We ask which of 15 crystals of space group Pmmm has a density of states near the Fermi level of 0.78 states/eV per atom, within 0.03 states/eV per atom. The density of states near the Fermi level is calculated with PBEsol in FLEUR MaX-R8.1, one candidate at a time. The crystal structures entering these calculations had been relaxed with PBE in a prior step.

The table below lists the mean atomic mass of each candidate, which is already known.

```
candidate   mean atomic mass (u)
NbVSi2                      50.0
Fe2CoAg                     69.6
Mn2Al4NiAg                  48.0
Fe2Co3Pt3                  109.2
Al3Co2CuW2                  78.8
Mn2Al4GaNi                  43.3
Fe2Co3Au3                  109.9
Co2NiIr                     92.2
Al4NiCu2Ag                  50.2
MnFeCo5Pt                   75.1
AlInBi2                    139.9
NbVSiGe                     61.1
Fe2PdPt                    103.3
HfVSi2                      71.4
TiNbSiGe                    60.4
```

Among crystals of space group Pmmm, a higher mean atomic mass has mostly gone together with a higher density of states near the Fermi level in earlier results, and the search makes use of this.

The first candidate is NbVSiGe, and its density of states near the Fermi level comes out as 0.65 states/eV per atom. Since the value is too low, we move to a crystal with a higher mean atomic mass, namely HfVSi2 at 71.4 u. Its result is 0.73 states/eV per atom. Fitting a straight line to the last two results places the target at a mean atomic mass of about 77.8 u. Among those left, Al3Co2CuW2 with 78.8 u comes closest, and the calculation returns 0.78 states/eV per atom. This crystal is therefore the one being looked for, and the search stops.